**Crystal selection by formation energy among crystals that contain mercury**

Target: formation energy of -0.66 eV/atom, tolerance 0.05 eV/atom. Candidates: 10 crystals that contain mercury. Method: PBE+D3(BJ). Program: the unnamed code. Calculations are made one candidate at a time.

For each candidate, the volume per atom from earlier calculations is as follows.

```
candidate    structure  volume per atom (Å³)
HgPbI4            R-3m                38.706
Mg2HgGeO4          R3m                12.476
Mg2CuHgO4          R3m                10.574
MgHgH3F           Amm2                11.921
Hg2AsCl            R3m                30.385
HgSO4           Pmn2_1                13.162
ZnHgTeSe          Pmm2                25.409
CdHgH3F           Amm2                14.111
Zr2Hg2P3Cl3       C2/m                22.587
HgO             P3_221                17.109
```

For crystals that contain mercury, earlier results indicate that volume per atom and formation energy mostly rise together: a larger volume per atom goes with a higher formation energy. This relation is used to select candidates. The search begins with Mg2CuHgO4, which gives -1.49 eV/atom. Since the value falls short of the target, the search moves to a larger volume per atom. Zr2Hg2P3Cl3, at 22.587 Å³, gives -0.65 eV/atom. This crystal is the one sought, and the search ends.